### Which of the films with (11-20) faces that contain arsenic has the wanted electron affinity

The question was which of these 13 films with (11-20) faces that contain arsenic has an electron affinity of 4.788 eV, give or take 0.050 eV. I ran the candidates one by one with LDA in SIESTA 5.4.2. Before these runs, the structures were relaxed with a different method, PBE. The table lists the band gap of every candidate. These values come from earlier calculations.

```json
[
  {"candidate": "Al5As2P3(11-20)", "crystal structure": "R3m", "film": "7.9 Å", "band gap (eV)": 1.232},
  {"candidate": "Ga5As4P(11-20)", "crystal structure": "R3m", "film": "4.0 Å", "band gap (eV)": 1.633},
  {"candidate": "Ga2InSbAs2(11-20)", "crystal structure": "P3m1", "film": "8.6 Å", "band gap (eV)": 0.815},
  {"candidate": "Ga3SbAsP(11-20)", "crystal structure": "P3m1", "film": "8.2 Å", "band gap (eV)": 0.940},
  {"candidate": "GaInSbAs(11-20)", "crystal structure": "R3m", "film": "6.6 Å", "band gap (eV)": 0.216},
  {"candidate": "AlGa2As3(11-20)", "crystal structure": "P3m1", "film": "6.1 Å", "band gap (eV)": 0.341},
  {"candidate": "In5AsP4(11-20)", "crystal structure": "R3m", "film": "6.4 Å", "band gap (eV)": 0.635},
  {"candidate": "InAs(11-20)", "crystal structure": "wurtzite", "film": "8.7 Å", "band gap (eV)": 1.000},
  {"candidate": "GaInAs2(11-20)", "crystal structure": "R3m", "film": "4.2 Å", "band gap (eV)": 1.560},
  {"candidate": "GaInBAs3(11-20)", "crystal structure": "P3m1", "film": "5.9 Å", "band gap (eV)": 0.152},
  {"candidate": "Y4CdAs4S(11-20)", "crystal structure": "R3m", "film": "6.8 Å", "band gap (eV)": 0.709},
  {"candidate": "Li2Zn2AsP(11-20)", "crystal structure": "R3m", "film": "4.1 Å", "band gap (eV)": 1.733},
  {"candidate": "Ga2In3AsP4(11-20)", "crystal structure": "R3m", "film": "4.1 Å", "band gap (eV)": 1.800}
]
```

Among films with (11-20) faces that contain arsenic, a larger band gap mostly goes with a smaller electron affinity. That guides the choice here. I started with Y4CdAs4S(11-20), which gave 3.422 eV. Too low. Next was GaInBAs3(11-20), with a smaller band gap of 0.152 eV. The result was 4.794 eV. That matches 4.788 eV within the tolerance. This is the one. It took two runs.